The aim is to find the share of Sc replaced by Ga at which ScN (zinc blende) has a density of 3.4 g/cm³, within 0.1 g/cm³. Each run is an HSE06 calculation in VASP. The available settings are 0, 25, 62.5, 75 and 100 %, and runs at any other setting are not possible.

Run 1, at 62.5 %: 4.9 g/cm³. Too high. To find the direction, a second run follows at 100 %, giving 6.1 g/cm³. A linear estimate from the last two runs puts the target near 16 %. The next run is at 25 %, the closest setting available, and gives 3.9 g/cm³. The last two results, joined by a straight line, reach the target at about 8 %. At 0 %, the nearest available setting, the result is 3.4 g/cm³. This matches the target within tolerance. Four runs in total.